Which of 16 crystals that contain aluminium has a band gap of 2.70 eV, within 0.10 eV? The band gap is calculated for one candidate at a time with LDA in GPAW. The crystal structures had been relaxed beforehand with a different method, PBEsol. The following table gives the known mean atomic mass of each candidate.

| candidate | mean atomic mass (u) |
|---|---|
| Al5Co2NiCu2 (P4mm) | 43.9 |
| Al3InSe4 (Pm-3m) | 64.0 |
| Al2AsP (R-3m) | 40.0 |
| InAlN2 (P3m1) | 42.5 |
| MgAl4HgO8 (F-43m) | 32.9 |
| GaAlP2 (P3m1) | 39.7 |
| AlGa6InAs2P6 (P1) | 56.0 |
| Y6AlGaCd2S14 (P3) | 54.3 |
| ScTaNbAlO8 (P2) | 39.5 |
| Al10Co2Cu2Ir (P4mm) | 47.1 |
| AlNi (CsCl type) | 42.8 |
| CaHfAl2O6 (Imm2) | 36.9 |
| Al2Ga5InN8 (P-42m) | 39.3 |
| MnAl2 (P4/mmm) | 36.3 |
| BaAlAuH6 (F-43m) | 40.8 |
| ScAlGa2O6 (Cm) | 30.7 |

Among crystals that contain aluminium, a higher mean atomic mass has in earlier results mostly gone together with a smaller band gap. The search draws on this tendency. For InAlN2, the first candidate, the calculation yields 0.68 eV. The result falls short of the target. We therefore turn to ScAlGa2O6, whose mean atomic mass of 30.7 u is lower. Its value is 3.33 eV. The straight line through the previous two results points to a mean atomic mass of about 33.5 u. The nearest candidate left is MgAl4HgO8, whose mean atomic mass is 32.9 u. The result is 2.49 eV. The search ends without a match. On the results so far and the rule that guided the search, the wanted crystal should have a mean atomic mass between 30.7 u and 32.9 u. None of the untried candidates lies in that range. The closest result was that of MgAl4HgO8, at 2.49 eV.